We seek the share of Na replaced by Li at which Na3Ag2F5 (Immm) attains a lattice parameter c of 16.86 Å, within 0.07 Å, using PBE calculations in VASP. Calculations are, however, available only at 0, 33.3, 66.7 and 100 %, so the answer must be drawn from these settings alone.

We begin at 33.3 %, which gives 17.28 Å.

As the value is above the target and the direction is not yet known, a second point is taken at 100 %, giving 15.94 Å.

A linear estimate from the last two points places the target near 54 %, so the next run is at 66.7 %, the closest setting available. It gives 16.89 Å.

With the target met to within the tolerance, nothing further is required.